## Adjusting biaxial strain in the (0001) plane to reach a target minimum optical phonon frequency in Co3IrSi4 (R3)

At which biaxial strain in the (0001) plane does Co3IrSi4 (R3) have a minimum optical phonon frequency of 140.6 cm⁻¹, to within 0.9 cm⁻¹? Calculations with MACE-MPA-0 in MACE 0.3.16 are used to answer this. Runs are possible only at the following settings: -3, -2, -1 and 0 %.

Starting at 0 %, the calculation gives 122.7 cm⁻¹. Too low at the extreme setting means the remaining settings are all on one side. The next run uses −2 % and returns 135.8 cm⁻¹.

From the last two runs, a straight line puts the target at about −2.7 %. Closest to that is −3 %, with a result of 140.9 cm⁻¹. With this result inside the tolerance, no further runs are needed.

Below, the runs described in this report are given in the order in which they were performed.

```
strain (%)  min. optical phonon at Γ (cm⁻¹)
0                                     122.7
−2                                    135.8
−3                                    140.9
```